## The volume per atom of crystals with the half-Heusler structure: a search for a given value

To identify which of 16 crystals with the half-Heusler structure reaches a volume per atom of 24.977 Å³ within 0.300 Å³, the volume per atom is calculated candidate by candidate with SevenNet-l3i5 as implemented in SevenNet 0.13.0. Known values of the mean atomic mass for the candidates are collected in the following table.

<table>
<tr><th>candidate</th><th>mean atomic mass (u)</th></tr>
<tr><td>VNiSb</td><td>77.1</td></tr>
<tr><td>VNiAs</td><td>61.5</td></tr>
<tr><td>TiCoSi</td><td>45.0</td></tr>
<tr><td>YNiSb</td><td>89.8</td></tr>
<tr><td>HfPtSi</td><td>133.9</td></tr>
<tr><td>TiVSi</td><td>42.3</td></tr>
<tr><td>MgPtSb</td><td>113.7</td></tr>
<tr><td>RuMoSi</td><td>75.0</td></tr>
<tr><td>YOF</td><td>41.3</td></tr>
<tr><td>VFeBi</td><td>105.3</td></tr>
<tr><td>PtIrSi</td><td>138.5</td></tr>
<tr><td>TaFeSb</td><td>119.5</td></tr>
<tr><td>AlGaAu</td><td>97.9</td></tr>
<tr><td>CdPtPb</td><td>171.6</td></tr>
<tr><td>PtSiPb</td><td>143.5</td></tr>
<tr><td>VNiP</td><td>46.9</td></tr>
</table>

Earlier results indicate that, within crystals with the half-Heusler structure, the volume per atom mostly rises with the mean atomic mass: those with a higher mean atomic mass have a larger volume per atom. The search was directed on this basis.

The first crystal examined is MgPtSb, and its volume per atom is 21.417 Å³. This result is too low, so a crystal with a higher mean atomic mass is taken next: PtSiPb, with a mean atomic mass of 143.5 u. It gives 21.880 Å³. To raise the result, a crystal with a higher mean atomic mass is selected: CdPtPb (171.6 u). Its calculation yields 24.836 Å³. This crystal is therefore the one that was sought, and the search was concluded after three runs.